I looked for the pressure at which the volume per atom of Zn3Cd2SeS4 (R3m) hits 22.26 Å³ (tolerance 0.03 Å³), using PET-MAD-S 1.6 in UPET 0.3.1. Runs are only available at 0, 0.5, 1 and 1.5 GPa.

A first run at 0 GPa gives 22.45 Å³.

Pressure lowers the volume per atom. With the current value too high, that points to 0.5 GPa, and the run there gives 22.27 Å³.

That is within the tolerance, so the search stops here.